**Search over biaxial strain in the (100) plane for a target density in ZnAg2PbS4 (I-42m)**

To find the biaxial strain in the (100) plane at which the density of ZnAg2PbS4 (I-42m) comes to 5.225 g/cm³ within 0.005 g/cm³, we ran PBE calculations in VASP. Only the settings -1.2, 0, +1.2 and +2.4 % were available for the runs.

We started at 0 %, which gave 5.255 g/cm³. Because stretching a crystal usually lowers its density and the last result was too high, the next setting followed directly: +2.4 %. Its run gave 5.197 g/cm³. Drawing a straight line through the last two results put the target near +1.2 %. The closest setting we could use was +1.2 %. It gave 5.224 g/cm³. This was close enough to 5.225 g/cm³, which ended the search after three runs.